**Searching crystals that contain zinc for a chosen band gap**

Let's find which of 15 crystals that contain zinc reaches a band gap of 0.539 eV, within 0.100 eV. The band gap of each candidate comes from LDA in FLEUR, one at a time. Before these calculations, the crystal structures had already been relaxed with r2SCAN. For each candidate the mean atomic mass is already available, as listed below.

| candidate | structure | mean atomic mass (u) |
|---|---|---|
| Zn2Sn2TeSe3 | P4/mmm | 91.59 |
| ZnSnAsP | R3m | 72.50 |
| ZnSe | zinc blende | 72.18 |
| LiZnGa2 | P2/m | 52.94 |
| TiZnO3 | R-3 | 32.25 |
| CdZnS2 | P-4m2 | 60.48 |
| MgZn3F8 | Immm | 31.04 |
| MgZn3O4 | Pmc2_1 | 35.56 |
| Mg4ZnHgO6 | P-3m1 | 38.27 |
| ZnBeTe2 | Pmc2_1 | 82.40 |
| ZnHgTeSe | R3m | 118.14 |
| ZnF2 | fluorite | 34.46 |
| MgZnO2 | Pmmn | 30.42 |
| Zn2SeS | P-4m2 | 60.45 |
| HfZn2SiO6 | P2_1/c | 43.33 |

Earlier results for crystals that contain zinc show that those with a higher mean atomic mass mostly have a smaller band gap. That gives us a way to choose the next candidate.

So we try ZnSnAsP first, and the band gap is 0.000 eV. Since that's too low, we look for a lower mean atomic mass. For CdZnS2 the mean atomic mass is 60.48 u, and the result is 1.177 eV. Fitting a straight line through the last two results gives a mean atomic mass near 67.00 u. We pick ZnSe, at 72.18 u, the nearest one left, and get 1.037 eV. So where does that leave us? Going by the results so far and the rule we used to steer the search, the crystal we want should have a mean atomic mass somewhere between 72.18 u and 72.50 u. None of the candidates we haven't tried yet falls in that window. The closest we got was ZnSe, at 1.037 eV, so after three runs this is where the search ends without a match.